### Screening crystals that contain gallium by bulk modulus

The goal is a bulk modulus of 45 GPa, within 3 GPa. The candidates are 9 crystals that contain gallium. We calculate them one after the other with PET-OMAD-S, using UPET 0.3.1.

Earlier calculations give the formation energy of each candidate. The table lists them.

| candidate | structure | formation energy (eV/atom) |
|---|---|---|
| Y4GaPd4Bi | P4/m | -0.8904 |
| AlGaInSb3 | P3m1 | -0.0870 |
| Ga7As3N4 | R3m | -0.1500 |
| Ga7BP8 | Pm | -0.3517 |
| GaSb3As3P | Pmm2 | 0.0018 |
| Ti6GaSiB | P-6 | -0.5831 |
| Sc2GaAg | P4/mmm | -0.4867 |
| AlGa3InAs5 | Cm | -0.3020 |
| Ta3Ga2 | P4/mbm | -0.3279 |

We use a trend from earlier results. In crystals that contain gallium, a higher formation energy usually comes with a lower bulk modulus. We start with Ga7As3N4. Its bulk modulus comes out as 102 GPa. This is too high. So we pick a crystal with a higher formation energy: GaSb3As3P, with 0.0018 eV/atom. It gives 48 GPa. So this crystal is the one we wanted. We stop.